We seek the share of Zn replaced by Mg at which Zn2CdO3 (R3) attains a density of 6.26 g/cm³ to within 0.10 g/cm³, determining it through PBEsol calculations in SIESTA. It should be kept in mind that the available settings are limited to 0, 25, 50, 75 and 100 %.

A calculation at 100 % provides the starting value of 4.34 g/cm³.

A value that is too low at the very end of the range leaves only the settings on one side to be tried, and the search accordingly moved to 75 %, where the result was 4.80 g/cm³.

Since the change so far is in the right sense but too small, the calculation is repeated further along at 25 % and yields 5.75 g/cm³.

The previous step fell short, though in the correct direction, and a run at 0 % beyond it gives 6.26 g/cm³.

As this result falls within the tolerance around the target of 6.26 g/cm³, the search stopped at this point.